## Finding the strain along [0001] under uniaxial stress that gives Lu (hcp) a chosen mean nearest-neighbour distance

The task was to set the strain along [0001] under uniaxial stress so that Lu (hcp) had a mean nearest-neighbour distance of 3.330 Å, within 0.003 Å. Calculations with PET-OMAD-S in UPET answered it. The answer had to come from runs at -2, -1, 0, +1 and +2 %. Those were the only settings allowed.

We started at 0 %. The result was 3.352 Å. So far the result was too high. It is known that stretching a crystal usually moves its atoms apart. That pointed to −2 % as the next setting. The run gave 3.313 Å. Fitting a straight line to the last two points gave about −1.1 %. At −1 %, the nearest available setting, the value was 3.332 Å. The target was 3.330 Å, and this result fell within the tolerance. The search ended.